Suppose we want a crystal with an elastic constant C12 of 62.29 GPa, give or take 2.00 GPa, among 9 crystals of space group I-42m that contain tin. We calculate the elastic constant C12 of the candidates one by one with PET-OMAD-S, using UPET. We begin with what earlier calculations tell us: the mean nearest-neighbour distance of every candidate, shown in the table below.

| candidate | mean nearest-neighbour distance (Å) |
|---|---|
| Li2ZnSnS4 | 2.36 |
| Rb2HgSnTe4 | 3.02 |
| Ge4SnPb3 | 2.69 |
| Ga4SiSn3 | 2.66 |
| Hf3SnS8 | 2.48 |
| Na2CdSnTe4 | 2.96 |
| K2HgSnTe4 | 3.00 |
| MgAg2SnS4 | 2.45 |
| CaRu4Sn6 | 2.65 |

To choose among the candidates, we relied on a trend seen in earlier results for crystals of space group I-42m that contain tin: a larger mean nearest-neighbour distance mostly goes with a lower elastic constant C12.

We begin the search with Ga4SiSn3 and obtain an elastic constant C12 of 47.16 GPa. We need to bring the value up, so the next crystal should have a smaller mean nearest-neighbour distance. We pick Hf3SnS8 (2.48 Å) and get 90.67 GPa. From a linear estimate based on the last two results, a mean nearest-neighbour distance of about 2.60 Å should reach the target. The best match left is CaRu4Sn6, at 2.65 Å, which gives 61.38 GPa. So this is the crystal that was sought, and the search ends at this point.